The aim is to find which of 12 single layers has an electron affinity of 2.088 eV, within 0.100 eV. The electron affinity is calculated for one candidate at a time with PW91 in GPAW. Geometries come from a prior relaxation with PBE.

Earlier calculations provide the band gap of all candidates. They are collected in the table below.

| candidate | band gap (eV) |
|---|---|
| GeO | 2.02 |
| SnO | 3.05 |
| Nb2InBiSe4S4 | 0.39 |
| GeBiSbSe4 | 0.79 |
| Ge2IN | 0.90 |
| CrBr3 | 1.56 |
| TaReS4 | 1.11 |
| PbO | 2.50 |
| Sb2Se3 | 0.76 |
| Pt3Se4S2 | 1.46 |
| GeBiSbTe4 | 0.89 |
| Ge4Te3Se | 0.92 |

The candidates are single layers. For such single layers, earlier results link a larger band gap with a smaller electron affinity in most cases. The choice relies on this link.

1. For the first candidate, Pt3Se4S2, the electron affinity comes out as 4.478 eV.
2. To bring the value down, SnO is calculated next, with a larger band gap of 3.05 eV. It yields 2.139 eV.

The value falls inside the tolerance. This is the crystal the search was for.